## Tuning the volume per atom of Si5SnC6 (Cm) by share of Si replaced by Ge

Target: a volume per atom of 12.1 Å³ for Si5SnC6 (Cm), within 0.1 Å³. Setting: share of Si replaced by Ge. Method: PBEsol in GPAW. Calculations are available only at 0, 20, 60, 80 and 100 %.

The search begins at 100 %, with a result of 12.6 Å³.

The search began at an end of the available settings. That result exceeds the target. The next candidate is 60 %, on the only side left. It yields 12.1 Å³. It matches the target of 12.1 Å³ within the tolerance. No further runs are needed.